Matching a target volume per atom within crystals of space group Cmcm

The aim is to find, among 10 crystals of space group Cmcm, a crystal whose volume per atom is within 0.4 Å³ of 21.7 Å³. Each candidate is calculated in turn with r2SCAN+D3(BJ) in GPAW.

The mean atomic mass of each candidate is already known:

\begin{tabular}{lr}
\hline
candidate & mean atomic mass (u) \\
\hline
NbAgSe2O7 & 43 \\
CuBiSCl2 & 75 \\
AgBiSCl2 & 84 \\
NbAuSe2O7 & 51 \\
TiSe5 & 74 \\
NbCuSe2O7 & 39 \\
LiBiSCl2 & 64 \\
O & 16 \\
WO3 & 58 \\
TaSe5 & 96 \\
\hline
\end{tabular}

Previous results for crystals of space group Cmcm link a higher mean atomic mass mostly to a larger volume per atom, and the choice is based on this.

The search begins with NbAgSe2O7, with a volume per atom of 13.8 Å³.

This is too low, so a crystal with a higher mean atomic mass follows: AgBiSCl2 (84 u), which gives 23.7 Å³.

The straight line through the last two results reaches the target near a mean atomic mass of 76 u. The nearest candidate left is CuBiSCl2 (75 u), with 21.4 Å³.

This is within tolerance: CuBiSCl2 gives 21.4 Å³, found in three runs.